Searching sheets that contain chlorine for one with the wanted band gap

The question was which of 8 sheets that contain chlorine has a band gap of 4.75 eV, to within 0.10 eV. I calculated the band gap for one candidate at a time with r2SCAN+D3(BJ)-ATM in the unnamed code. From earlier calculations, the mean nearest-neighbour distance of each candidate is as follows:

| candidate | form | mean nearest-neighbour distance (Å) |
|---|---|---|
| Ti4BrN4Cl3 | 2 layers | 2.16 |
| Zr8IBrN8Cl6 | single layer | 2.32 |
| LuYCl6 | 2 layers | 2.59 |
| GaTeCl | 2 layers | 2.33 |
| Zr4IN4Cl3 | single layer | 2.33 |
| MgCdCl4 | 5 layers | 2.54 |
| NaNbCl6 | single layer | 2.41 |
| Zr4BrN4Cl3 | single layer | 2.31 |

For sheets that contain chlorine, previous results suggest that where the mean nearest-neighbour distance is larger, the band gap is mostly larger too. I let that guide the search.

1. Zr8IBrN8Cl6 was calculated first and gave a band gap of 2.26 eV.
2. The value falls short, which calls for a larger mean nearest-neighbour distance. MgCdCl4, with 2.54 Å, gave 4.71 eV.

This crystal fits the target, so no further candidates needed checking.